The aim is to find the share of S replaced by Te at which Mo2SeS3 (single layer) has a mean nearest-neighbour distance of 2.428 Å, to within 0.010 Å. The runs use Stillinger-Weber in LAMMPS. Only a fixed set of settings can be run here: 0, 16.7, 66.7, 83.3 and 100 %.

Run one is at 66.7 % and yields 2.541 Å. That is too high. One run alone does not tell which way to go, so the next is at 83.3 %. It gives 2.579 Å.

Drawing a straight line through the last two results gives roughly 17 %. The nearest setting we can use is 16.7 %, and it gives 2.434 Å. This meets the target, and we stop.